Target: volume per atom of 12.995 Å³ ± 0.400 Å³ among 11 crystals of space group P3m1. Candidates are calculated one by one with rVV10 in VASP 6.6.1. The mean atomic mass is already known for every candidate:

| candidate | mean atomic mass (u) |
|---|---|
| TaW3Se2S6 | 90 |
| AlBSeC | 32 |
| GeBi3SbSe7 | 115 |
| Si3GeSnC3 | 39 |
| V3WTe4S4 | 81 |
| Mo2TeSeS2 | 77 |
| Sn4TeS7 | 69 |
| HfZnGe2O5 | 52 |
| PtSeO | 97 |
| W3MoSe2S6 | 83 |
| ReWTe2Se2 | 131 |

In earlier results for crystals of space group P3m1, mean atomic mass and volume per atom mostly rise together: a higher mean atomic mass goes with a larger volume per atom. The next candidate is chosen on that basis.

The first candidate is W3MoSe2S6. Its volume per atom comes out as 19.297 Å³.

To bring the value down, HfZnGe2O5 is chosen for its lower mean atomic mass (52 u). Result: 15.130 Å³.

Drawing a straight line through the last two results gives about 36 u for the mean atomic mass. Of those left, Si3GeSnC3 (39 u) is nearest: 14.643 Å³.

Too high. AlBSeC, whose mean atomic mass is 32 u, is lower in mean atomic mass and gives 12.808 Å³.

This crystal is the one that was looked for, and the search ends.